### Matching a set mean nearest-neighbour distance: survey of crystals that contain zinc

We require a crystal, from 12 crystals that contain zinc, whose mean nearest-neighbour distance is 2.4731 Å (tolerance 0.0300 Å). Each candidate is calculated in turn with VASP at the PBE level.

The candidates and their known mean atomic masses are listed below.

| candidate | mean atomic mass (u) |
|---|---|
| Mn6Zn2BN (P4/mmm) | 48.5 |
| ZnAg2Au (Pmm2) | 119.5 |
| ZnAg (P4/mmm) | 86.6 |
| ZnCd2Te3 (P6_3mc) | 112.2 |
| ZnPb3 (P6_3/mmc) | 171.7 |
| ZnBe5O6 (P31m) | 17.2 |
| Mg2ZnO3 (P-3m1) | 27.0 |
| ZnCr2O4 (I4_1/amd) | 33.3 |
| ZnAl3Pd12 (P4/mmm) | 89.0 |
| Mg2Zn5SeS6 (R3m) | 46.2 |
| Zn4Se3S (Cm) | 66.3 |
| Zn3Hg3Sn2S8 (P3m1) | 80.7 |

For crystals that contain zinc, previous results indicate that the mean nearest-neighbour distance is mostly larger where the mean atomic mass is higher. The choice of the next candidate follows this trend.

We began with ZnAg, which gives 2.7584 Å. Being too high, this points towards a lower mean atomic mass. The candidate Zn4Se3S, with a mean atomic mass of 66.3 u, gives 2.4242 Å. From the last two results, a linear estimate puts the target at a mean atomic mass of roughly 69.3 u. Among those left, Zn3Hg3Sn2S8 is nearest with 80.7 u. It yielded 2.4909 Å. This is the crystal sought, and the search ends after three runs.